The question considered here is the biaxial strain in the (001) plane at which NiPS3 (C2/m) attains a mean nearest-neighbour distance of 2.1100 Å, with a tolerance of 0.0008 Å. Calculations with r2SCAN+rVV10, carried out in VASP, are used to answer it. Calculations are available only at -1, -0.5, 0, +0.5 and +1 %.

Starting at 0 %, the calculation gives 2.1123 Å. So far the result is too high. It is known that stretching a crystal usually moves its atoms apart. The search therefore moves to -0.5 %, and the result there is 2.1084 Å. The target of 2.1100 Å lies between the results for -0.5 % and 0 %, which are neighbouring settings, but neither result is within the tolerance. The closer of the two is -0.5 %, with 2.1084 Å. Linear interpolation between the two results reaches the target at about -0.29 %.